We want to find the thickness of a film with (11-20) faces at which Zn3HgS4 (P3m1) has a band gap of 2.0 eV, give or take 0.1 eV. To get there, we run r2SCAN in the unnamed code. We can only run it at 3.9, 5.8, 7.7 and 9.6 Å, so those are the settings to pick from.

First try: 5.8 Å, which gives 2.5 eV.

The value is above the target, but one run doesn't tell us which way to move. At 9.6 Å we get 2.0 eV. That lands inside the tolerance around the target of 2.0 eV, so we stop.